Here's a search for the biaxial strain in the (010) plane at which NiPtSi2 (Pmc2_1) has an in-plane stress of −6.6 GPa (tolerance 0.6 GPa). All runs are LDA, done in VASP 6.6.1. Keep in mind that runs are only possible at -2, -1, +1 and +2 %, so the answer has to be one of those settings.

The first run, at −1 %, gives −3.2 GPa. The value so far is too high. Since more stretching needs more tensile stress, the next setting to try is −2 %, which gave −6.4 GPa. This one is inside the tolerance, which ends the search.